Target: a density of 2.89 g/cm³, within 0.10 g/cm³. The candidates are 15 crystals that contain chlorine. Their density is calculated one by one with PBEsol in GPAW.

The table below gives the known mean atomic mass of each candidate.

\begin{tabular}{lrr}
\hline
candidate & structure & mean atomic mass (u) \\
\hline
Cd2PCl & R3m & 73 \\
Rb2PdCl4 & P4/mmm & 60 \\
K2CuSbCl6 & Fm-3m & 48 \\
BaCSNCl & P2\_1/m & 46 \\
Sn2Pb2P2BrCl & P2/m & 104 \\
NaCuCl2 & R-3m & 39 \\
Na2PdBr3Cl & Amm2 & 61 \\
BaCl2 & fluorite & 69 \\
Cs4As3Cl3 & Cm & 86 \\
Cs2SnPbBrCl5 & I4mm & 85 \\
PbCl2 & fluorite & 93 \\
CsKGaAgCl6 & P4\_2/mmc & 56 \\
K2CuPbCl6 & Fm-3m & 56 \\
CsInCl4 & P4\_2/nmc & 65 \\
TaClO2 & P4/mmm & 62 \\
\hline
\end{tabular}

Among crystals that contain chlorine, a higher mean atomic mass mostly goes with a higher density. Earlier results show this. The choice of candidate follows from it.

1. Cs2SnPbBrCl5 is calculated first. Its density is 3.99 g/cm³.
2. This lies above the target. The search moves to a lower mean atomic mass. The candidate is CsInCl4 (65 u), and it gives 2.89 g/cm³.

It matches the target of 2.89 g/cm³. The search stops after two runs.